# Which pressure gives the wanted volume per atom for CdS (zinc blende)

Target: a volume per atom of 23.65 Å³ for CdS (zinc blende), within 0.10 Å³. I vary the pressure and calculate with SCAN, using GPAW. Runs are possible at 0, 2, 4 and 6 GPa only.

I start at 0 GPa. It gives 25.07 Å³. Current result: too high. Because pressure lowers the volume per atom, the next setting is 2 GPa. It gives 24.32 Å³.

Drawing a straight line through the last two results, I expect the target at about 3.8 GPa. At 4 GPa, the nearest setting, the result is 23.68 Å³. This result is within the tolerance, so no further runs are needed.